## Tuning the density of Ge2SeS (R-3m) through the pressure

My goal was a density of 5.355 g/cm³ for Ge2SeS (R-3m), within 0.007 g/cm³, by adjusting the pressure. I did the calculations in GPAW 26.7.0 at the PBEsol level. Of all the settings, only 0, 0.5, 1 and 2 GPa are open to me for runs.

At 0 GPa, the first result was 5.280 g/cm³. The value so far was too low. Since pressure raises the density, I knew which side to go to, and the next run at 1 GPa gave 5.354 g/cm³. This meets the target of 5.355 g/cm³ within the tolerance, and I ended the search after two runs.